# Picking one of the crystals of four elements by its band gap

The goal is a band gap of 6.03 eV, within 0.20 eV. The candidates are 9 crystals of four elements. We calculate them one after the other with HSE06@PBE, using GPAW 26.7.0. The crystal structures were relaxed beforehand with another method, r2SCAN. Each candidate has a known mean atomic mass. You find it in the following table.

```
candidate,structure,mean atomic mass (u)
MgZn2Te2Se,Cm,82
Rb2Pt3Se2S2,Fmm2,109
SnPbI2F2,P4mm,103
HfSi2GeO8,C222,36
LaLuAl2O6,R32,46
SrCaHf2O6,Imm2,58
ZrSn2Pb3O9,Cmmm,73
K3NaS2O8,P-3m1,24
Pb6Te3Se2S,C2/m,151
```

Among crystals of four elements, the band gap is mostly smaller where the mean atomic mass is higher. This is known from earlier results. We choose candidates with it in mind. The search begins with Rb2Pt3Se2S2, which gives 2.11 eV. The result is too low, so we go to a lower mean atomic mass. The next candidate is LaLuAl2O6 (mean atomic mass 46 u). We get 7.06 eV. A linear estimate from the last two results gives a mean atomic mass of about 59 u. Among the crystals left, SrCaHf2O6 is nearest, at 58 u. It gives 5.95 eV. This is the crystal we were looking for.